For AlBN2 (P3m1), we search for the thickness of a film with (11-20) faces at which the minimum direct gap equals 3.17 eV within 0.03 eV. All runs use HSE06 in VASP. We take the crystal structures from an earlier relaxation with PBEsol. The set of possible settings consists of 4.3, 5.7, 7.1 and 8.6 Å and nothing in between.

The search begins at 8.6 Å, which gives 3.85 eV. We start at the end of the available settings, and the value comes out too high. The remaining settings all lie on one side, so we take 7.1 Å next and find 3.62 eV. The value approaches the target without reaching it, so we run at 4.3 Å. The result is 3.18 eV. The result meets the target 3.17 eV within the tolerance, and we stop here after three runs.